Searching crystals of space group I-4 that contain tellurium for a target minimum direct gap

In this example we search 12 crystals of space group I-4 that contain tellurium for a minimum direct gap of 2.36 eV, allowing 0.10 eV, and we calculate the minimum direct gap of one candidate at a time with HSE06@PBE in GPAW. The crystal structures used here had been relaxed beforehand with r2SCAN.

The mean atomic mass of each candidate is known beforehand and is listed below.

| candidate | mean atomic mass (u) |
|---|---|
| ZnGaInTe4 | 108.62 |
| AlInCdTe4 | 109.23 |
| Ba2WTeO8 | 59.51 |
| Sr2WTeO8 | 51.22 |
| In2HgTe4 | 134.38 |
| BeTeO4 | 33.43 |
| Ga2HgTe4 | 121.49 |
| Li2AlInTe4 | 83.26 |
| AlGaAg2Te4 | 102.86 |
| Be4HgTe5 | 87.46 |
| Al2CdTe4 | 96.68 |
| Zn4HgTe5 | 110.01 |

Within crystals of space group I-4 that contain tellurium, earlier results show that a smaller minimum direct gap is mostly found together with a higher mean atomic mass, and we let this guide the choice. The first candidate is Sr2WTeO8, and the calculation gives a minimum direct gap of 4.90 eV. Since the result is too high, AlGaAg2Te4 comes next. Its mean atomic mass of 102.86 u is higher. The calculation gives 1.50 eV. By a linear estimate from the last two results, the target should lie at a mean atomic mass of about 89.80 u. The candidate left that comes nearest is Be4HgTe5, with 87.46 u, and its result is 3.03 eV. If we draw a straight line through the last two results, the target falls at a mean atomic mass of roughly 94.20 u. The closest remaining candidate is Al2CdTe4, at 96.68 u, which yields 2.39 eV. The result lies close enough to the target of 2.36 eV, and this crystal is therefore the one sought.